This search looks among 11 crystals of space group I4_1/amd that contain oxygen for one with a static permittivity of 9.8, within 1.0. Candidates are calculated one by one with PBE in VASP 6.6.1. We start from known values of the band gap. Earlier calculations give them for all candidates, as listed below.

| candidate | band gap (eV) |
|---|---|
| SiO2 | 5.8 |
| CaCrO4 | 2.2 |
| CaCu2O2 | 1.6 |
| TiO2 | 2.1 |
| ZrSnO4 | 2.5 |
| CeSnO4 | 1.5 |
| TaBO4 | 3.5 |
| ZrO2 | 3.9 |
| CeSiO4 | 1.4 |
| TiCO4 | 2.1 |
| HfO2 | 4.4 |

We choose candidates using a trend in earlier results for crystals of space group I4_1/amd that contain oxygen. In these, the static permittivity is mostly lower when the band gap is larger.

For ZrSnO4, the first candidate, the calculated static permittivity is 31.9.

Since the value is too high, we move to a larger band gap. The candidate is HfO2 (4.4 eV), which gives 13.4.

The value exceeds the target. SiO2, whose band gap is larger at 5.8 eV, is calculated next. It gives 9.5.

This crystal is the one we looked for. The search ends here.